# Search among crystals of space group P-43m that contain arsenic for a prescribed volume per atom

PET-MAD-S 1.6 calculations in UPET 0.3.1 are used to identify, among 13 crystals of space group P-43m that contain arsenic, a crystal whose volume per atom equals 22.0 Å³ within 0.6 Å³. One candidate is calculated at a time.

The following table gives the mean atomic mass of each candidate, which is known in advance.

\begin{tabular}{lr}
\hline
candidate & mean atomic mass (u) \\
\hline
Si3As4 & 54.8 \\
In4SbAs3 & 100.7 \\
Ga4AsN3 & 49.5 \\
Ga4SbAs3 & 78.2 \\
GaB3As4 & 50.2 \\
Al4SbAs3 & 56.8 \\
B4SbAs3 & 48.7 \\
Au4AsF & 147.0 \\
B4As3N & 35.3 \\
Ga4As3N & 64.7 \\
Mg3SbAsP4 & 43.7 \\
Al4Sb3As & 68.5 \\
GaAl3As4 & 56.3 \\
\hline
\end{tabular}

In previous results for crystals of space group P-43m that contain arsenic, the mean atomic mass and the volume per atom tend to rise together, so a higher mean atomic mass is taken to indicate a larger volume per atom when candidates are selected.

In4SbAs3 is calculated first and gives 30.0 Å³. The result lies above the target, and the next candidate is therefore Al4SbAs3, whose mean atomic mass is lower at 56.8 u. A value of 24.5 Å³ is obtained. The target is estimated at a mean atomic mass of about 36.8 u by a straight line through the last two points, and B4As3N, with 35.3 u, is the closest remaining choice. It gives 11.5 Å³. A linear estimate from the last two results puts the target near a mean atomic mass of 52.7 u. The nearest remaining candidate, Si3As4, with 54.8 u, yields 21.9 Å³. With this value, the target of 22.0 Å³ is reached, and this crystal was taken as the answer after four runs.